We determine the pressure for which the lattice parameter a of TiNbW2C4 (Pmm2) equals 2.96 Å within 0.01 Å, and we do so by running SevenNet-l3i5 calculations in SevenNet. For this question, the available settings are 0, 5, 10 and 15 GPa, and we cannot compute any values in between.

The first run, at 0 GPa, gives 2.98 Å. So far the result is too high. We know that pressure usually shortens the lattice parameters. This points to 10 GPa, which yields 2.94 Å. Drawing a straight line through the last two results, we place the target at about 5.0 GPa. At 5 GPa, the nearest setting we can use, the result is 2.96 Å. The result falls within the tolerance, so no further run is needed.

The following table summarises each run of this search in the order it takes place.

```
pressure (GPa)	a (Å)
0	2.98
10	2.94
5	2.96
```